For AlGaSbAs (Pmm2), the aim is to find the biaxial strain in the (001) plane at which the mean nearest-neighbour distance becomes 2.5387 Å, within 0.0010 Å. This was done with PBE, using VASP. I should say that runs are possible at -3, -2, -1 and 0 % and at nothing in between.

The first setting tried was 0 %, and it gave 2.5587 Å. Up to now the value is too high. It is known that stretching a crystal usually moves its atoms apart. Following that, the search moves on to -1 %, where the result is 2.5486 Å. Drawing a straight line through the last two results puts the target at roughly -2.0 %. The closest setting I could use was -2 %, and it gave 2.5386 Å. This result is close enough to 2.5387 Å, so no further runs are needed. The search took three runs in total.